Screening defect formation energies of point defects in crystals that contain nickel

This entry looks for a defect formation energy of 6.22 eV, to within 0.20 eV, among 12 point defects in crystals that contain nickel, calculating one candidate at a time with PBEsol in GPAW 26.7.0. Known maximum shifts of a host atom of the candidates, taken from earlier calculations:

<table>
<tr><th>candidate</th><th>crystal structure</th><th>defect</th><th>max. shift of a host atom (Å)</th></tr>
<tr><td>CoNiSi4</td><td>R-3m</td><td>Co-on-Si antisite (4-fold site), cell of 24 atoms</td><td>0.062</td></tr>
<tr><td>Ti6Ga16Ni7</td><td>Fm-3m</td><td>Ni vacancy (site 1 of 2), cell of 28 atoms</td><td>0.215</td></tr>
<tr><td>NiPtF6</td><td>R-3</td><td>Pt-on-Ni antisite, cell of 32 atoms</td><td>0.131</td></tr>
<tr><td>TiCoNiSi6</td><td>P3m1</td><td>Ti vacancy, cell of 35 atoms</td><td>0.085</td></tr>
<tr><td>CoNi3Si8</td><td>Cmmm</td><td>Si vacancy (next to 2 Co, 2 Ni and 6 Si), cell of 23 atoms</td><td>0.062</td></tr>
<tr><td>Mg3NiF8</td><td>P2/m</td><td>F vacancy (site 1 of 4), cell of 23 atoms</td><td>0.376</td></tr>
<tr><td>MnNiF4</td><td>Cmmm</td><td>F vacancy (next to 2 Mn and 1 Ni), cell of 23 atoms</td><td>0.323</td></tr>
<tr><td>K2NiF4</td><td>I4/mmm</td><td>K vacancy, cell of 27 atoms</td><td>0.162</td></tr>
<tr><td>TiNiGe</td><td>Pnma</td><td>H interstitial, cell of 25 atoms</td><td>0.088</td></tr>
<tr><td>NiCu7</td><td>Fm-3m</td><td>Ni-on-Cu antisite (next to 12 Cu), cell of 32 atoms</td><td>0.011</td></tr>
<tr><td>CoNiGe4</td><td>R-3m</td><td>Co vacancy, cell of 23 atoms</td><td>0.098</td></tr>
<tr><td>YNiBi</td><td>half-Heusler</td><td>Bi interstitial, cell of 25 atoms</td><td>0.223</td></tr>
</table>

Among point defects in crystals that contain nickel, a larger maximum shift of a host atom has mostly gone with a higher defect formation energy in earlier results, so the choice is made with that in mind.

The K vacancy in K2NiF4 is calculated first and gives 3.93 eV. The result lies below the target, so the search moves to a larger maximum shift of a host atom. The F vacancy in MnNiF4, at 0.323 Å, gives 4.60 eV. With the value too low, the F vacancy in Mg3NiF8 comes next for its larger maximum shift of a host atom of 0.376 Å, and it gives 6.31 eV. Found it. This crystal meets the tolerance after three runs.